This search asks at which biaxial strain in the (110) plane Na2S (antifluorite) reaches a bulk modulus of 32.5 GPa, within 0.5 GPa. Quantum ESPRESSO with PBEsol supplies the values. Only the settings -3, -1.5, 0, +1.5 and +3 % are available for a run, and the search stays within them.

We start at 0 % and obtain 29.8 GPa. This is too low, and a single run does not show which way to go. A second run at −1.5 % gives 32.4 GPa. The search ends here, since the result matches 32.5 GPa within the tolerance.